Target: mean nearest-neighbour distance of K2Se (antifluorite) equal to 3.308 Å within 0.002 Å, varying biaxial strain in the (001) plane. Method PBEsol, code Quantum ESPRESSO 7.5. Only -1.6, -0.8, 0, +0.8 and +1.6 % can be run, and nothing in between.

First run, at 0 %: 3.284 Å. The last value is too low, and stretching a crystal usually moves its atoms apart. The next setting is therefore +1.6 %, with a result of 3.307 Å. The target was 3.308 Å, and this result is within the tolerance, which ends the search.